### Screening crystals of space group Cmmm that contain platinum by volume per atom

Which of 10 crystals of space group Cmmm that contain platinum reaches a volume per atom of 12.85 Å³, within 0.20 Å³? We answer this with PBE in SIESTA, calculating one candidate at a time.

Below, we list the mean atomic mass that is already known for each candidate.

```
candidate	mean atomic mass (u)
MnPtO4	52.34
AuPt	196.03
Fe2CoPt	91.43
Co2NiPt	92.91
Ni3Pt	92.79
PtRuS4	70.73
Cu5AgPt2	101.97
AgPt3	173.28
PtIrO4	75.22
CoNiPt2	126.95
```

Among crystals of space group Cmmm that contain platinum, a higher mean atomic mass mostly goes with a larger volume per atom, according to earlier results. The search uses this to pick candidates.

First, we calculate AuPt and obtain 16.95 Å³.

To bring the value down, the next candidate is CoNiPt2, with a lower mean atomic mass of 126.95 u. It gives 13.50 Å³.

A linear estimate through the last two results gives a mean atomic mass of about 113.93 u for the target. Cu5AgPt2, at 101.97 u, comes closest among those left and yields 13.69 Å³.

The result for Cu5AgPt2 moves away from the target, against the rule of thumb, so the mean atomic mass is not all that counts. To bring the value down, the next candidate is Fe2CoPt, with a lower mean atomic mass of 91.43 u. It gives 12.90 Å³.

The result falls within the tolerance of the target, so this crystal is the one sought, found after four runs.